Among 8 crystals of three elements, the aim is one with a density of 6.0 g/cm³, within 0.3 g/cm³. Candidates are calculated one after another with LAK in VASP 6.6.1. The mean atomic mass of each candidate is already known and is listed below.

| candidate | mean atomic mass (u) |
|---|---|
| GaAuRe2 (P4/mmm) | 159.78 |
| In5Sb3N2 (I-4m2) | 96.74 |
| SiPbC2 (R3m) | 64.83 |
| VNiSi (half-Heusler) | 45.91 |
| SiGe2Sn3 (Cm) | 88.25 |
| Cu3Au3Sn2 (R-3m) | 127.37 |
| Ga3InP4 (P-4m2) | 55.99 |
| Ca3GeN (Pm-3m) | 41.37 |

Among crystals of three elements, a higher mean atomic mass has mostly gone with a higher density in earlier results. That guided the choice here. SiGe2Sn3 comes first. The calculation gives 4.9 g/cm³. The value is too low, so a higher mean atomic mass is needed. In5Sb3N2, at 96.74 u, gives 5.8 g/cm³. This is the crystal I was looking for, so the search ends here.